# Screening films with (100) faces for a target ionisation energy

This search covers 14 films with (100) faces. The target ionisation energy is 6.885 eV, within 0.100 eV. Candidates are calculated one after the other with HSE06@PBE in GPAW. The crystal structures were relaxed beforehand with PBE, a different method. The band gap of every candidate is known from earlier calculations:

| candidate | crystal structure | film | band gap (eV) |
|---|---|---|---|
| Zn2CdSeS2(100) | Imm2 | 4.0 Å | 3.3 |
| MgH2(100) | rutile | 11.3 Å | 4.4 |
| Ga5SbP4(100) | Imm2 | 8.0 Å | 1.8 |
| CsCSN(100) | – | 8 Å, S at the surface | 5.0 |
| NaLiC2(100) | Imm2 | 8.1 Å | 4.8 |
| AlGaO3(100) | C2/m | 6.0 Å | 4.8 |
| KAlF4(100) | I-4m2 | 18.3 Å | 8.3 |
| Al2GaAs3(100) | I-4m2 | 4.1 Å | 2.5 |
| Al5P4N(100) | Imm2 | 3.7 Å | 2.9 |
| LaNbSi2O8(100) | I-4m2 | 10.4 Å | 4.3 |
| Sr3Cd3Ge3Te8Se4(100) | – | 13 Å, Se at the surface | 1.3 |
| GaIn2N3(100) | Cmc2_1 | 5.2 Å | 1.1 |
| LaClO(100) | P4/nmm | 8.3 Å | 6.1 |
| CsClO3(100) | Pmn2_1 | 9.8 Å | 6.5 |

Earlier data on films with (100) faces: band gap and ionisation energy mostly rise together. So a larger band gap points to a higher ionisation energy. This guides the selection.

The search starts with CsClO3(100). Result: 7.334 eV. The last result is too high, so the search moves to a smaller band gap. CsCSN(100) (5.0 eV) gives 6.156 eV. A straight line through the last two results puts the target at a band gap of about 5.9 eV. Closest among those left is LaClO(100) (6.1 eV), which gives 6.965 eV. This is the crystal we were looking for. No further candidate is needed.